This problem asks for the biaxial strain in the (0001) plane that brings the density of Al4TeSe2S (P3m1) to 3.52 g/cm³, within 0.01 g/cm³. Each run is an LDA calculation in CP2K 2026.2. The settings for which runs can be made are limited to -1.5, -0.75, 0, +0.75 and +1.5 %. Values between or beyond these cannot be calculated.

The first run, at -1.5 %, gives 3.66 g/cm³. It is known that stretching a crystal usually lowers its density. As the value so far is too high, the next setting lies on the side this indicates, and the run at -0.75 % gives 3.63 g/cm³. Drawing a straight line through the last two points puts the target near +2.00 %. The next run is therefore made at +1.5 %, the nearest available setting, and gives 3.52 g/cm³. This is within the tolerance, and the search ends here.

For reference, all runs are collected in the following table in the sequence in which they were made.

| strain (%) | density (g/cm³) |
|---|---|
| -1.5 | 3.66 |
| -0.75 | 3.63 |
| 1.5 | 3.52 |